At what biaxial strain in the (001) plane does the volume per atom of Zr3GeO8 (I-42m) come to 10.58 Å³, within 0.02 Å³? Calculations with LDA in CP2K 2026.2 answer this. Results are available solely for -0.8, 0, +0.8 and +1.6 %.

Run one, at -0.8 %, gives 10.46 Å³. With the current value too low, the search moves to +0.8 %, because stretching a crystal usually gives it more volume. This setting gives 10.68 Å³. By a straight line through the two latest runs, the target lies at about +0.07 %, so 0 % is next, giving 10.57 Å³. This is within the tolerance of the target, and the search ends.